The task: find the strain along [11-20] under uniaxial stress at which Sb (R-3m) has a uniaxial stress of −1.12 GPa, give or take 0.10 GPa. Each trial is a PBEsol calculation run in VASP 6.6.1. Keep in mind that results can be obtained for -2, -1, +1 and +2 % only, so those are the settings we can check.

Our first try is at +1 %, and it comes out at 0.60 GPa.

So far the result is too high. Here it helps that more stretching needs more tensile stress. Following that, we move to −2 %, which gives −1.09 GPa. That is close enough to the target of −1.12 GPa, and we can stop.